Thickness of a film with (10-10) faces as a control of the ionisation energy in ZnS (P6_3mc)

For ZnS (P6_3mc), we seek the thickness of a film with (10-10) faces giving an ionisation energy of 5.946 eV, with a tolerance of 0.008 eV, from PBEsol+D3 calculations carried out in SIESTA 5.4.2. Structural relaxation had been carried out with PBE before the present calculations. Calculations are available only at 6.7, 10, 13.3 and 16.7 Å.

The calculation at 13.3 Å, the starting point, gives 5.914 eV. A single run leaves the direction open, and the value is below the target. We therefore calculate at 16.7 Å as well and obtain 5.910 eV.

The change went the wrong way. Reversing to 6.7 Å gives 6.072 eV. The target falls between the values at 6.7 Å and 13.3 Å. A run at the intermediate setting 10 Å gives 5.943 eV. The value of 5.943 eV at 10 Å meets the target. In total, four runs were needed.

The table below lists every run described above, in chronological order.

| thickness (Å) | ionisation energy (eV) |
|---|---|
| 13.3 | 5.914 |
| 16.7 | 5.910 |
| 6.7 | 6.072 |
| 10 | 5.943 |